Runs with PBE in VASP were carried out on AlCl3 (single layer) to find the biaxial strain in its plane that gives a minimum optical phonon frequency of 101.3 cm⁻¹, within 0.5 cm⁻¹. Calculations can be carried out only at the following settings: 0, +1, +2 and +3 %.

A first run was made at 0 %, giving 106.8 cm⁻¹. The first run used an extreme setting and gave too high a value. The search can therefore proceed in one direction only, and +1 % is selected next. The result is 105.6 cm⁻¹. Since the last step moved in the right direction but fell short, a run further on, at +3 %, was made and gave 97.1 cm⁻¹. Drawing a straight line through the last two results gives about +2.0 % for the target. At +2 %, the nearest setting available, 101.6 cm⁻¹ was found. The tolerance is met, so the search is ended here.